Here we search among 10 crystals of space group Amm2 for a crystal with a maximum zone-centre phonon frequency without LO shift of 672.14 cm⁻¹, give or take 30.00 cm⁻¹. Each candidate is calculated separately with PBEsol in Quantum ESPRESSO.

We can draw on earlier calculations here, since they give the bulk modulus of every candidate. The table that follows summarizes them.

\begin{tabular}{lr}
\hline
candidate & bulk modulus (GPa) \\
\hline
RbKCu2O4 & 37 \\
ZrSi3C4 & 188 \\
AlGaB2N4 & 266 \\
CaCdS2O8 & 74 \\
CsRbCu2O4 & 34 \\
HfSi3C4 & 191 \\
GaIn3P4 & 70 \\
K4Ag2BiAs & 19 \\
ZrPN3 & 170 \\
TiSi3C4 & 203 \\
\hline
\end{tabular}

A helpful pattern comes from earlier results for crystals of space group Amm2: when the bulk modulus is higher, the maximum zone-centre phonon frequency without LO shift is mostly higher too. We use this to decide where to look.

For ZrSi3C4, the first candidate, the result is 825.76 cm⁻¹.

Since the result is too high, the next candidate should have a lower bulk modulus. ZrPN3, at 170 GPa, gives 1083.57 cm⁻¹.

The rule of thumb did not work for ZrPN3, whose result lies further from the target. The bulk modulus is evidently not the whole story, and we keep searching. Since the result is too high, the next candidate should have a lower bulk modulus. RbKCu2O4, at 37 GPa, gives 674.52 cm⁻¹.

Since this result falls within the tolerance, we have found the crystal that matches 672.14 cm⁻¹, after three runs.